The question in this part is which of 8 crystals of space group Pmm2 has a static permittivity of 18, within 1, where the static permittivity is calculated for one candidate at a time with PBE+D3(BJ) in VASP 6.6.1.

The band gap of each candidate is already known from earlier calculations and is listed in the table below.

| candidate | band gap (eV) |
|---|---|
| Zr2BrN2Cl | 1.83 |
| ZnCdI2Br2 | 1.94 |
| ZnSn5O6 | 0.25 |
| MgCdI2Br2 | 2.26 |
| ZrHfBr2N2 | 1.94 |
| WMo3S8 | 0.77 |
| Al2Se2BrCl | 1.22 |
| In2BrClO2 | 2.09 |

Earlier results for crystals of space group Pmm2 show that those with a larger band gap mostly have a lower static permittivity, and this trend was used to guide the choice of candidates.

I started with Al2Se2BrCl, and its static permittivity comes out as 14.

The result is too low, which points to a smaller band gap. The next candidate is therefore WMo3S8, with a band gap of 0.77 eV, and it gives 13.

The value for WMo3S8 moved away from the target instead of toward it, so the band gap is not the whole story, and further candidates were tried. Because the last result is too low, ZnSn5O6 was taken next, as its band gap of 0.25 eV is smaller, and the calculation gives 18.

This meets the target of 18 within the tolerance, so the search ends with this crystal after three runs.